This search seeks the biaxial strain in the (10-10) plane at which the mean nearest-neighbour distance of GaCuO2 (R-3m) equals 1.8698 Å within 0.0009 Å, computed with LDA in SIESTA. The accessible settings are restricted to -0.5, 0, +0.5 and +1 %.

Starting at 0 % gives 1.8649 Å. The result so far is too low. Given that stretching a crystal usually moves its atoms apart, +0.5 % is run next and yields 1.8704 Å. With this result within tolerance, the search for 1.8698 Å ends. Interpolation between the runs places exactly 1.8698 Å at about +0.445 %.